**Picking a crystal from crystals of space group Im-3m by its volume per atom**

The task is to find, among 11 crystals of space group Im-3m, one whose volume per atom is 13.1 Å³, within 0.4 Å³. Candidates are calculated one after another with PBEsol in VASP.

Below, each candidate appears with its mean atomic mass, which is already known.

\begin{tabular}{lr}
\hline
candidate & mean atomic mass (u) \\
\hline
Y4In3Cu & 95 \\
Zr4Co7Ge6 & 71 \\
W3Sb7 & 140 \\
Ta4Al3Ru & 113 \\
Ti3AlNi4 & 51 \\
Nb3Au5 & 158 \\
Al3Ni4Sn & 54 \\
Hf4Co7Ge6 & 92 \\
Ba4Zr3TiO12 & 53 \\
Li3AgF4 & 26 \\
Ti4Co7Ge6 & 61 \\
\hline
\end{tabular}

We choose candidates with one rule in mind: in earlier results for crystals of space group Im-3m, those with a higher mean atomic mass mostly had a larger volume per atom.

First up is W3Sb7, which gives 21.9 Å³.

That result is too high, so a crystal with a lower mean atomic mass comes next: Al3Ni4Sn, whose mean atomic mass is 54 u. It gives 12.6 Å³.

A linear estimate based on the last two results gives a mean atomic mass of about 59 u. The closest remaining candidate, Ti4Co7Ge6 with 61 u, gives 12.7 Å³.

The result is close enough to 13.1 Å³, so we have found the crystal we were after.